Which biaxial strain in the (001) plane brings the elastic constant C13 of GaBAs2 (P-4m2) to 63.30 GPa, within 0.60 GPa? PBEsol calculations in Quantum ESPRESSO 7.5 give the answer. Settings are limited to -2.4, -1.2, 0, +1.2 and +2.4 %.

Starting at 0 % gives 61.91 GPa. The result is too low. To find the direction, a second run is made at +1.2 %, which gives 58.73 GPa. Since the last step led away from the target, -2.4 % on the other side is tried next and gives 68.00 GPa. The target lies between the results at -2.4 % and 0 %, so the next run is at -1.2 %, between them: 64.98 GPa. The search ends without a match. Of -1.2 % and 0 %, whose results enclose the target 63.30 GPa, 0 % is closer with 61.91 GPa, but still outside tolerance. A linear estimate places the target at about -0.5 %.